Calculations with PBE+D3(BJ) in Quantum ESPRESSO 7.5 are used to find which of 10 crystals of space group R3m has a minimum direct gap of 1.15 eV. Candidates are taken one by one, and a deviation of up to 0.04 eV is accepted. The table below gives the mean atomic mass of each candidate, known in advance.

| candidate | mean atomic mass (u) |
|---|---|
| InSb3S6 | 67.2 |
| BaSiN2 | 48.4 |
| Ga4TeSeS2 | 68.7 |
| Cd2TeSe | 107.8 |
| HgPbSe2 | 141.4 |
| LiGaNCl | 31.5 |
| SnPbP2 | 97.0 |
| Mg2SbI | 74.3 |
| Bi2Sb2Te3Se3 | 128.1 |
| Zn2PI | 72.2 |

For crystals of space group R3m, earlier results show that the minimum direct gap is mostly smaller where the mean atomic mass is higher. This helps in choosing which candidate to try.

The search starts with Zn2PI, which gives 0.86 eV. Too low. The search moves to a lower mean atomic mass and takes BaSiN2 (48.4 u). Its result is 1.16 eV. That matches the target of 1.15 eV, so this is the crystal sought. The search stops here.